Target density: a search among crystals with the rutile structure

The task is to find a crystal with a density of 6.977 g/cm³, within 0.300 g/cm³, among 10 crystals with the rutile structure. Calculations run one by one with r2SCAN in GPAW. Known mean atomic mass of each candidate:

```
candidate	mean atomic mass (u)
ZnH2	22.5
MoO2	42.6
RuO2	44.4
OsSe2	116.1
SiSe2	62.0
PbH2	69.7
CaCl2	37.0
CaH2	14.0
PtO2	75.7
CdCl2	61.1
```

Among crystals with the rutile structure, a higher mean atomic mass mostly goes with a higher density. This is known from earlier results. The search uses it to pick candidates.

CaH2 is calculated first. It gives 1.489 g/cm³. The result is below the target. SiSe2 has a higher mean atomic mass (62.0 u) and is tried next. It gives 4.715 g/cm³. The value is too low, so the search moves to a higher mean atomic mass. PtO2 has 75.7 u, and its result is 11.572 g/cm³. By a straight line through the last two points, the target lies at a mean atomic mass of about 66.5 u. The next pick is PbH2 (69.7 u), which gives 7.231 g/cm³. This is the crystal that was looked for. The search ends here.